## Finding a crystal with the wanted band gap among films that contain gallium

Among 11 films that contain gallium, I wanted one with a band gap of 1.30 eV, to within 0.05 eV. The band gap was calculated with PBE in GPAW for one candidate at a time. The mean nearest-neighbour distance of each candidate is already known from earlier calculations, and I list it in the table below.

\begin{tabular}{lrrr}
\hline
candidate & crystal structure & film & mean nearest-neighbour distance (Å) \\
\hline
Ga2InAs3(100) & I-4m2 & 6.2 Å & 2.535 \\
VGaC2(10-10) & P6\_3mc & 8.6 Å & 1.895 \\
Al2GaAs3(010) & Imm2 & 12.2 Å & 2.471 \\
Al2Ga(001) & I4/mmm & 5.9 Å & 2.924 \\
Al2GaP3(100) & I-4m2 & 7.7 Å & 2.358 \\
Ti2GaAs3(11-20) & P-6m2 & 7.2 Å & 2.489 \\
LiGaAsI(11-20) & R3m & 8.3 Å & 2.559 \\
HfGaAu(11-20) & P-6m2 & 8.9 Å & 2.732 \\
GaInBiAs(11-20) & R3m & 6.7 Å & 2.608 \\
Ti3AlGaSn(001) & – & 14 Å, Sn at the surface & 2.771 \\
Ga4Se5S(010) & – & 12 Å, S at the surface & 2.367 \\
\hline
\end{tabular}

For films that contain gallium, earlier results point to a pattern: a larger mean nearest-neighbour distance usually comes with a smaller band gap. That is what I went by here.

The first candidate is Ti3AlGaSn(001), and its band gap comes out as 0.00 eV.

Below the target, so I went to a smaller mean nearest-neighbour distance. Al2GaP3(100) (2.358 Å) gives 1.40 eV.

Linear estimate: mean nearest-neighbour distance of about 2.388 Å. Nearest candidate left: Ga4Se5S(010) (2.367 Å), result 1.30 eV.

This crystal fits the target within the tolerance, and I stopped the search after three runs.